### Which pressure yields the wanted lattice parameter b in CuAsF4 (Cmmm)

At what pressure does the lattice parameter b of CuAsF4 (Cmmm) reach 6.625 Å, within 0.020 Å? Calculations with PBEsol in VASP answer this. Runs are possible only at 0, 3, 6 and 9 GPa.

The first run, at 0 GPa, gives 7.101 Å.
Current value: too high. Because pressure usually shortens the lattice parameters, we move to 3 GPa. Result: 6.910 Å.
The last step went the right way, but not far enough. We go further, to 9 GPa, and get 6.613 Å.
Close enough to the target of 6.625 Å. The search ends after three runs.